Using PBEsol in VASP, we look for the biaxial strain in the (001) plane that brings the band gap of Y2ScInN4 (P2/m) to 0.64 eV, within 0.01 eV. We can run calculations at -2.4, -1.6, -0.8 and 0 % and at no other settings.

Starting at 0 %, the result is 0.71 eV. The first setting tried sits at the edge of the range, and the result was too high. Only settings on one side are left to try. -0.8 % comes next and yields 0.68 eV. On a straight line through the two most recent points, the target would be met at about -1.87 %. The closest available setting, -1.6 %, gives 0.64 eV. This meets the target of 0.64 eV within the tolerance, so no further runs are needed.